We sought the pressure at which the mean nearest-neighbour distance of SrTi2PbO6 (Pmm2) reached 2.042 Å to within 0.002 Å, using PBE calculations in GPAW 26.7.0. Runs were possible only at 0, 4, 8, 12 and 16 GPa.

The search began at 16 GPa, with a result of 2.052 Å. With the first run at one end of the range and its value too high, the remaining settings all lay on one side. We ran 12 GPa next and obtained 2.049 Å. Following a straight line through the previous two runs to about 2.7 GPa, we ran at the nearest setting, 4 GPa, and obtained 2.036 Å. From a straight line through the last two points, the target lay at about 7.7 GPa. The run at 8 GPa, the nearest setting, gave 2.043 Å. The run at 8 GPa gave 2.043 Å, which met the target of 2.042 Å, after four runs.